The question is which of 10 crystals of space group R-3c that contain oxygen has a band gap of 1.6 eV, within 0.1 eV. The band gap is calculated with PBE in the unnamed code, one candidate at a time.

Here are the volumes per atom of the candidates, taken from calculations done before:

```
candidate  volume per atom (Å³)
Tl3O2                      25.5
Si3O                       12.9
Mg3O2                      12.5
Mg2O3                      11.2
Hg3O2                      21.8
Ga2O3                      10.1
Sn3O2                      19.5
In2O3                      13.2
V2O3                        9.7
LiNbO3                     10.9
```

Among crystals of space group R-3c that contain oxygen, a larger volume per atom has mostly gone together with a smaller band gap in earlier results, and we can use that to pick candidates.

First up is Mg3O2, with a band gap of 0.4 eV. Too low. A smaller volume per atom should help, so V2O3 is next, with a volume per atom of 9.7 Å³, and it gives 1.6 eV. So this crystal is the one, found after two runs.